The task is to find, among 10 crystals that contain selenium, a crystal whose Fermi velocity is 4.80 ×10⁵ m/s. A deviation of 0.20 ×10⁵ m/s is allowed. The calculations use LDA in GPAW, one crystal after another. Before these calculations, the structures had been relaxed with PBEsol. Each candidate comes with a known mean atomic mass, shown in the table.

| candidate | structure | mean atomic mass (u) |
|---|---|---|
| Cd2TeSe | R-3m | 107.85 |
| YAuSeO | R3m | 95.21 |
| GaAgTeSe | Cm | 96.04 |
| CrAgTeSe | R3m | 91.61 |
| MnZnSe2 | P-6m2 | 69.56 |
| InSe | NiAs type | 96.90 |
| CuAsSe2 | P-4m2 | 74.10 |
| KMnSe2 | R3m | 62.99 |
| CrSe | NiAs type | 65.48 |
| MnHgSeS | P3m1 | 91.64 |

Among crystals that contain selenium, a higher mean atomic mass mostly goes with a higher Fermi velocity. This is known from earlier results, and it guides our choice.

First we calculate MnHgSeS. This gives 1.95 ×10⁵ m/s. This is too low. So we pick a crystal with a higher mean atomic mass: Cd2TeSe, with 107.85 u. It gives 4.81 ×10⁵ m/s. The search ends here, since this crystal is the one we looked for.